**Which biaxial strain in the (001) plane gives Al2GaAs3 (I-4m2) the wanted mean nearest-neighbour distance**

We searched for the biaxial strain in the (001) plane that gave Al2GaAs3 (I-4m2) a mean nearest-neighbour distance of 2.431 Å, within 0.001 Å. The calculations used GFN1-xTB in tblite. We could run the calculations at -2, -1, 0, +1 and +2 % and at no other settings.

The first run was at +1 %. It gave 2.438 Å. Stretching a crystal usually moves its atoms apart. The value so far was too high, so this fixed the side to search. We ran -1 % and obtained 2.425 Å. From the last two runs, a straight line gave about -0.1 %. We took 0 %, the closest available. It gave 2.431 Å. This was within the tolerance. The search stopped.

Here is the full record of runs, from first to last.

| strain (%) | mean nearest-neighbour distance (Å) |
|---|---|
| 1 | 2.438 |
| -1 | 2.425 |
| 0 | 2.431 |